At which biaxial strain in the (0001) plane does the minimum direct gap of YAlO3 (R-3c) reach 5.155 eV, within 0.030 eV? Calculations with PBEsol in Quantum ESPRESSO 7.5 answer this. Before these calculations, the structures had been relaxed with PBE. Only the values -1.5, 0, +1.5 and +3 % can be sampled in the calculations.

The search begins at 0 %, which gives 5.037 eV.

The result is below the target. A single run cannot show the direction, so the next run is at -1.5 %. It gives 5.139 eV. This is within the tolerance of the target. The search ends here.